The question here is at which biaxial strain in its plane the effective electron mass of Ga5InTe6 (single layer) reaches 0.36 mₑ, within 0.01 mₑ. We answer it with r2SCAN calculations in GPAW. The available settings are limited to -2.4, -1.2, 0 and +1.2 %.

At +1.2 %, the first calculation yields 0.30 mₑ. The first run already used a setting at one end of the range, and its result came out too low. That leaves only the settings on one side, so the next run uses −1.2 %, which gives 0.39 mₑ. Drawing a straight line through the last two results, we expect the target near −0.4 %. We take the closest available setting, 0 %, and get 0.36 mₑ. This lies within the tolerance around the target of 0.36 mₑ, and the search stops after three runs.